Using SevenNet-0 in SevenNet, we calculate the elastic constant C44 of 11 crystals that contain fluorine one by one until one reaches 69 GPa, within 2 GPa.

Earlier calculations give the formation energy for every candidate, as listed below.

```
candidate,formation energy (eV/atom)
RbCdF3 (cubic perovskite),-2.436
K2TiF6 (P-3m1),-3.250
YHF2 (P4/mmm),-2.791
BaHfO2F2 (R3m),-3.424
PrYO2F2 (R3m),-3.798
LiAgF2 (P4/mmm),-1.780
Pb2ClF3 (R3m),-2.067
CaHfO2F2 (R3m),-3.581
BaSnO2F2 (R3m),-2.371
MgSc4ZnN4F4 (F-43m),-2.127
EuZrS2F2 (P4mm),-2.542
```

To choose among the candidates, we use what earlier results for crystals that contain fluorine show: a higher formation energy mostly comes with a lower elastic constant C44. The search starts with BaHfO2F2, which gives 61 GPa. Since the result lies below the target, we turn to a crystal with a lower formation energy. This is CaHfO2F2, at −3.581 eV/atom, and it gives 70 GPa. The search ends with CaHfO2F2, whose value of 70 GPa meets the target of 69 GPa. It took two runs.